This memo tracks a search: for YCd (CsCl type), what share of Y replaced by Lu brings the volume per atom to 24.1 Å³ within 0.1 Å³? Each run uses PBEsol in VASP. We can run the calculations at 0, 33.3, 66.7 and 100 % and at no other settings.

The first run, at 0 %, gives 25.1 Å³.

Run one was already at the end of the range, and the value was too high. That leaves one direction to go, so the next run used 33.3 %. Result: 24.6 Å³.

A linear estimate from the last two points puts the target near 67 %, so we run the closest setting, 66.7 %, and get 24.1 Å³.

The search ends here, since this is within the tolerance. Total: three runs.